Finding the strain along [001] under uniaxial stress that gives Ca2Cd6SiGe (P4mm) a chosen volume per atom

At what strain along [001] under uniaxial stress does Ca2Cd6SiGe (P4mm) reach a volume per atom of 22.94 Å³, to within 0.01 Å³? Calculations with PBEsol in VASP answer this. The set of possible runs is fixed: -2.4, -1.6, -0.8 and 0 %.

At 0 %, the first value obtained is 22.98 Å³. The value so far is too high. Since stretching a crystal usually gives it more volume, the next run moves to -1.6 %, which gives 22.88 Å³. On a straight line through the two most recent points, the target would be met at about -0.64 %. The closest available setting, -0.8 %, gives 22.94 Å³. This meets the target of 22.94 Å³ within the tolerance, so no further runs are needed.